Using GPAW and HSE06@PBE, the ionisation energy of 12 films that contain germanium is calculated one candidate at a time until a value of 6.82 eV within 0.20 eV is found. The calculations were performed on structures relaxed in advance with PBE.

Listed below is the band gap of every candidate, as known from earlier calculations.

```
candidate        crystal structure                    film  band gap (eV)
SiGe5(010)                    Imm2         6.1 Å, H-capped            1.9
In2Ge2O7(110)                 C2/m                  15.9 Å            3.1
ZrGeO4(100)                  I-4m2                   5.8 Å            4.1
SiGe2Sn3C6(010)                 Cm                  15.3 Å            1.2
Ge4Se5S3(100)                   C2                  10.2 Å            2.1
Ge2N2O(110)                   Imm2                   8.8 Å            2.9
CaGaGeH(11-20)                P3m1                   4.2 Å            1.0
Si2Ge3Sn(010)                 Imm2        12.3 Å, H-capped            1.2
CsRbGeF6(110)                F-43m                   9.5 Å            8.1
ZrGeSO3(001)                     –  11 Å, S at the surface            2.4
SiGe3(11-20)                   R3m         6.0 Å, H-capped            2.0
Si3Ge2(100)                   C2/m        11.4 Å, H-capped            1.7
```

Earlier results for films that contain germanium show that those with a larger band gap mostly have a higher ionisation energy. For films that contain germanium, this is used to guide the choice. The search starts with SiGe2Sn3C6(010), which gives 5.49 eV. With the result too low, ZrGeSO3(001) is calculated next, as its band gap of 2.4 eV is larger. The value obtained is 6.72 eV. The crystal sought is thereby found, and no further candidates are examined.